Solution sheet: density of states near the Fermi level of crystals that contain niobium

We look for a crystal with a density of states near the Fermi level of 0.258 states/eV per atom, allowing 0.010 states/eV per atom. There are 13 candidates, all crystals that contain niobium. The calculations use MS2 in GPAW, one candidate at a time. The structures come from an earlier relaxation with PBE. Each candidate's mean atomic mass is known in advance. It is given below.

```
candidate,structure,mean atomic mass (u)
TaNbCN,P3m1,74.97
TaNbSiC,P4/mmm,78.49
Ta2NbC3,Immm,81.81
TaNbC2,R-3m,74.47
NbN,WC type,53.46
Ba2TiNbO6,Fm-3m,51.14
NbN,rock salt,53.46
NbW3,Cu3Au type,161.11
TaNbN2,P4/mmm,75.47
SrNbO3,cubic perovskite,45.70
NbWSiC,P4/mmm,79.21
TaNbS8,P422,53.03
Sr2NbAuO6,Fm-3m,56.11
```

Among crystals that contain niobium, earlier results link mean atomic mass and density of states near the Fermi level. A higher mean atomic mass mostly means a higher density of states near the Fermi level. We pick candidates on that basis.

The calculation for TaNbCN comes first. It gives a density of states near the Fermi level of 0.404 states/eV per atom. That is too high. So a crystal with a lower mean atomic mass is next: Sr2NbAuO6, with 56.11 u. It gives 0.261 states/eV per atom. This is the crystal we were looking for.